**The thickness of a film with (110) faces at which Li2PtSb (F-43m) reaches a target mean nearest-neighbour distance**

For Li2PtSb (F-43m), we search for the thickness of a film with (110) faces that brings the mean nearest-neighbour distance to 2.62 Å. A result within 0.01 Å counts as a match. The method is r2SCAN, and the program is the unnamed code. The runs are limited to 4.5, 9, 13.5 and 18 Å.

We begin with a run at 18 Å. It gives 2.65 Å.

The search started at one end of the range, and the result was too high. That leaves only the settings on one side. I chose 13.5 Å for the next run. The result was 2.64 Å.

The direction was right, but the step was too small. A run at 4.5 Å, further along, gives 2.59 Å.

The target lies between the results at 4.5 Å and 13.5 Å. So the next run is at 9 Å, between the two. It gives 2.62 Å.

This is within the tolerance of the target, so the search ends.